# Finding the biaxial strain in the (0001) plane that gives ZnGeN2 (R-3m) a chosen band gap

For ZnGeN2 (R-3m) we are looking for the biaxial strain in the (0001) plane that gives a band gap of 1.742 eV, with a tolerance of 0.030 eV. The calculations use HSE06@PBE in GPAW. The crystal structures were relaxed beforehand with PBEsol, and these calculations start from those structures. The list of possible settings is short: -2.4, -1.2, 0, +1.2 and +2.4 %. Nothing outside that list can be run.

A first run at -2.4 % gives 2.186 eV.
Since the first run sat at one end of the range and its value was already too high, there is only one direction left to go. So we move to 0 %, which gives 1.889 eV.
The linear estimate from the last two runs is about +1.2 %. We take +1.2 %, the nearest setting we have, which gives 1.725 eV.
That is within the tolerance, and the search stops after three runs.